# Screening elemental crystals for a target phonon-limited resistivity at 300 K

This section searches 15 elemental crystals for a phonon-limited resistivity at 300 K of 9.0 μΩ cm, with a tolerance of 2.0 μΩ cm. The phonon-limited resistivity at 300 K is calculated for each candidate in turn, with PBEsol in the unnamed code.

The candidates and their Drude plasma energy, as found in earlier calculations, are as follows.

<table>
<tr><th>candidate</th><th>structure</th><th>Drude plasma energy (eV)</th></tr>
<tr><td>Na</td><td>bcc</td><td>6.024</td></tr>
<tr><td>W</td><td>bcc</td><td>7.818</td></tr>
<tr><td>Ca</td><td>fcc</td><td>4.114</td></tr>
<tr><td>Au</td><td>fcc</td><td>8.930</td></tr>
<tr><td>Hf</td><td>hcp</td><td>4.239</td></tr>
<tr><td>K</td><td>bcc</td><td>4.224</td></tr>
<tr><td>Ba</td><td>fcc</td><td>2.925</td></tr>
<tr><td>Li</td><td>hcp</td><td>6.498</td></tr>
<tr><td>Sc</td><td>hcp</td><td>3.946</td></tr>
<tr><td>Au</td><td>R-3m</td><td>8.679</td></tr>
<tr><td>Ti</td><td>fcc</td><td>6.028</td></tr>
<tr><td>Ru</td><td>hcp</td><td>8.913</td></tr>
<tr><td>Re</td><td>hcp</td><td>7.760</td></tr>
<tr><td>Au</td><td>I4/mmm</td><td>8.924</td></tr>
<tr><td>Si</td><td>I4_1/amd</td><td>10.712</td></tr>
</table>

The choice is guided by a trend seen in earlier results for elemental crystals: those with a higher Drude plasma energy mostly show a lower phonon-limited resistivity at 300 K.

For the first candidate, Ti, the result is 36.1 μΩ cm.

The result is above the target. The next candidate, Si, has a higher Drude plasma energy of 10.712 eV and gives 5.8 μΩ cm.

That is too low, so a crystal with a lower Drude plasma energy comes next: Au (fcc), whose Drude plasma energy is 8.930 eV. It gives 2.4 μΩ cm.

With Au (fcc), the value moved the wrong way despite the rule of thumb, showing that the Drude plasma energy alone does not decide the outcome. The search continues from here. Since the value is too low, the search turns to a lower Drude plasma energy, choosing W (7.818 eV). It gives 5.2 μΩ cm.

By a linear estimate from the last two results, the target lies near a Drude plasma energy of 6.309 eV. The closest remaining candidate is Li (6.498 eV), which gives 10.1 μΩ cm.

This crystal is the one that was looked for, so the search ends after five runs.